**Finding the number of layers that gives HfSeS (P-3m1) a chosen band gap**

My aim was to find the number of layers for which the band gap of HfSeS (P-3m1) comes to 0.624 eV with an accuracy of 0.007 eV. I did this with PBEsol in CP2K 2026.2. The atomic positions and cell shapes come from a relaxation that I had done before with PBE+D3(BJ). Runs were possible only at 1, 2, 3 and 4 layers, so I had to choose from these values.

The first calculation was at 4 layers, and the result was 0.572 eV. I began with the extreme setting, but the value it gave was too low. All remaining settings lay on one side of it. With 2 layers I obtained 0.624 eV. Since this lies within the tolerance, I took it as the final result and stopped.